Among 9 crystals that contain platinum, one with a net spin moment per atom of 0.83 μB, within 0.04 μB, was sought. Candidates were calculated one after another with revPBE, using FLEUR MaX-R8.1. Structural relaxation had been done beforehand with PBEsol.

The following table lists the density of states near the Fermi level of every candidate, as obtained in earlier calculations.

| candidate | structure | DOS within 0.2 eV of the Fermi level (states/eV per atom) |
|---|---|---|
| CoNiPt2 | I-4m2 | 1.1 |
| FeCoPt2 | Pmmm | 1.0 |
| Mn2Ni5Pt | P4/mmm | 0.9 |
| MnPt3 | Cu3Au type | 0.8 |
| Fe2Ni5Pt | P4/mmm | 0.8 |
| Ni6PdPt | Pmm2 | 1.8 |
| MnAlFePt | F-43m | 0.6 |
| Cu2PtRh | I-4m2 | 1.2 |
| NiPtRhRu | Pmmm | 1.7 |

The search was guided by a trend seen earlier for crystals that contain platinum: where the density of states near the Fermi level was higher, the net spin moment per atom was mostly smaller. First, MnAlFePt was taken, giving a net spin moment per atom of 1.01 μB. The value lay above the target, so Fe2Ni5Pt, with a higher density of states near the Fermi level (0.8 states/eV per atom), followed. It gave 1.19 μB. The result for Fe2Ni5Pt moved away from the target, against the rule of thumb, so the density of states near the Fermi level was not all that counted. Since the value exceeded the target, the next candidate was CoNiPt2, with a higher density of states near the Fermi level of 1.1 states/eV per atom. Its result was 0.81 μB. As this crystal met the target of 0.83 μB, it was taken as the result of the search.